**Memo: which of the films that contain hafnium meets the wanted ionisation energy**

The question is which of 10 films that contain hafnium has an ionisation energy of 6.283 eV, within 0.090 eV. I calculate the ionisation energy with PBEsol in GPAW 26.7.0, one candidate at a time.

For each candidate, the band gap is known from earlier calculations:

| candidate | crystal structure | film | band gap (eV) |
|---|---|---|---|
| HfTiSe4(110) | I4_1/amd | 12.5 Å | 0.8 |
| ZrHfSe4(100) | I-4m2 | 5.3 Å | 0.8 |
| HfO2(001) | Pbca | 5.0 Å | 3.1 |
| HfSnO4(010) | P2_1/c | 9.6 Å | 2.5 |
| HfPt2TeSe5(010) | Cm | 3.8 Å | 0.5 |
| Cs2HfCl6(111) | Fm-3m | 5.9 Å | 4.3 |
| Zr4HfO10(101) | I4/m | 8.5 Å | 3.9 |
| BaHfAg2O4(010) | C2/m | 5.1 Å | 1.0 |
| HfTiTeO3(001) | – | 7 Å, Te at the surface | 0.5 |
| HfGeO4(101) | I4_1/a | 8.8 Å | 3.3 |

Among films that contain hafnium, a larger band gap has mostly gone with a higher ionisation energy in earlier results, so I chose the next candidate on that basis.

The first candidate is ZrHfSe4(100), with an ionisation energy of 5.837 eV. Since the result is below the target, I picked a crystal with a larger band gap: BaHfAg2O4(010), at 1.0 eV. It gives 4.045 eV. The rule of thumb fails for BaHfAg2O4(010), whose result is further from the target. I note that band gap is not decisive and go on. Since the result is below the target, I picked a crystal with a larger band gap: Zr4HfO10(101), at 3.9 eV. It gives 6.365 eV. The result meets the target value 6.283 eV, so this is the crystal I was looking for.